The search covers 13 crystals that contain carbon. Sought: a longitudinal speed of sound of 8.170 km/s within 0.200 km/s, calculated with r2SCAN in VASP 6.6.1, one candidate per run. Listed below, the mean atomic mass of every candidate, known beforehand.

```
candidate,structure,mean atomic mass (u)
TiNb2SiC4,P3m1,38.73
Si3C,P3m1,24.07
Ta6CN2,P312,125.08
TaMo3C4,Pm-3m,64.61
Hf3TaC4,Pm-3m,95.56
Al4CN2O,I-42m,20.49
Nb2CN,Imm2,52.96
Si2C,P3m1,22.73
Si2PbC3,P6_3mc,49.90
GeC,wurtzite,42.32
MoC,WC type,53.98
Ge7C,P-43m,65.05
Si5C,P3m1,25.41
```

Among crystals that contain carbon, those with a higher mean atomic mass have mostly had a lower longitudinal speed of sound in earlier results. The choice follows this trend. Run 1: Si2C. Result 9.588 km/s. The result is too high. The next candidate is Nb2CN, with a higher mean atomic mass of 52.96 u. It gives 8.275 km/s. This crystal is the one sought. Search complete.